Candidates come from a set of 9 crystals of space group P3m1, and MS2 calculations in GPAW give the band gap of each in turn until one reaches 0.18 eV, within 0.04 eV. A relaxation with r2SCAN+D3(BJ) precedes these calculations and supplies the crystal structures. The following table gives the mean atomic mass of the candidates, known before the search.

\begin{tabular}{lr}
\hline
candidate & mean atomic mass (u) \\
\hline
Ga2Tl2TeSe3 & 114.09 \\
TiMoTe2S2 & 77.19 \\
Ga7InSe7S & 74.23 \\
Ga2In2TeSe3 & 91.70 \\
GaBiTeSe2 & 112.85 \\
AlGaTe2 & 87.98 \\
TiSn2Se5S & 79.13 \\
Zn2PBr & 60.41 \\
NbWTe2Se2 & 114.98 \\
\hline
\end{tabular}

Earlier results for crystals of space group P3m1 show that those with a higher mean atomic mass mostly have a smaller band gap. This guides the choice of the next candidate.

A calculation on AlGaTe2 opens the search and returns 0.96 eV.

Too high, so we turn to NbWTe2Se2, whose mean atomic mass of 114.98 u is higher. It gives 0.00 eV.

A linear estimate from the last two results points to a mean atomic mass near 109.92 u. The closest remaining candidate is GaBiTeSe2, at 112.85 u, and it yields 0.00 eV.

This is too low, so the next candidate has a lower mean atomic mass: Ga2In2TeSe3, at 91.70 u. It gives 0.18 eV.

This crystal is the one the search looks for, so the search ends here.